## A search among crystals that contain aluminium for a given formation energy

Among 10 crystals that contain aluminium, a crystal is sought whose formation energy lies within 0.10 eV/atom of -0.44 eV/atom. The formation energy is obtained candidate by candidate from PBE calculations in Quantum ESPRESSO 7.5.

Each candidate's mean atomic mass, known beforehand, is given in the following table.

```json
[
  {"candidate": "LaAlSi2O7", "structure": "C2/m", "mean atomic mass (u)": 30.37},
  {"candidate": "Al5Ni2", "structure": "P6_3/mmc", "mean atomic mass (u)": 36.04},
  {"candidate": "AlCo4CuSe8", "structure": "F-43m", "mean atomic mass (u)": 68.43},
  {"candidate": "YScAlN3", "structure": "P3m1", "mean atomic mass (u)": 33.81},
  {"candidate": "LuScAl2O6", "structure": "P4/mmm", "mean atomic mass (u)": 36.99},
  {"candidate": "Al2GaBSb4", "structure": "Pm", "mean atomic mass (u)": 77.69},
  {"candidate": "Zr2TiAl", "structure": "Heusler", "mean atomic mass (u)": 64.32},
  {"candidate": "AlIn4BAs6", "structure": "C222", "mean atomic mass (u)": 78.88},
  {"candidate": "Al6WO12", "structure": "R-3", "mean atomic mass (u)": 28.30},
  {"candidate": "Al2In4P3N3", "structure": "Cm", "mean atomic mass (u)": 54.02}
]
```

Within crystals that contain aluminium, earlier results suggest that the formation energy is mostly higher where the mean atomic mass is higher. The candidates are chosen with this in mind. The search started from Al2In4P3N3, for which the calculated formation energy is -0.17 eV/atom. Since the value exceeds the target, the next candidate was chosen with a lower mean atomic mass. This is Al5Ni2, at 36.04 u, and the result was -0.41 eV/atom. As this agrees with the target of -0.44 eV/atom, the crystal in question is the one sought, found after two runs.